The question for ScAlGaInAs4 (Pm) is at which pressure its minimum direct gap reaches 0.98 eV, within 0.01 eV. We answer it with r2SCAN calculations in VASP 6.6.1. We can run the calculation at 0, 0.5, 1 and 2 GPa, but not at settings between these values.

The search begins at 1 GPa, with a result of 1.04 eV.

That is too high, and one run does not tell us which way to go, so we made a second run at 0 GPa. It gives 0.98 eV.

The value is within the tolerance, and we stopped the search at this point, after two runs in total.